The question is simple: for which pressure does the lattice parameter c of ScGa2InO6 (P3m1) come to 11.98 Å, within a margin of 0.01 Å? Calculations with PBEsol in Quantum ESPRESSO supply the answer. The choice is limited, as the calculations can be carried out only at 0, 2, 4 and 6 GPa.

The first run, at 0 GPa, gives 12.14 Å. At this point the value is too high. It is well established that pressure usually shortens the lattice parameters, so 2 GPa is the sensible next step. It gives 12.08 Å. A linear estimate from the last two runs points to roughly 5.3 GPa, so the next run is at 6 GPa, the nearest available, giving 11.98 Å. This falls within the tolerance of the target, and the search ends after three runs.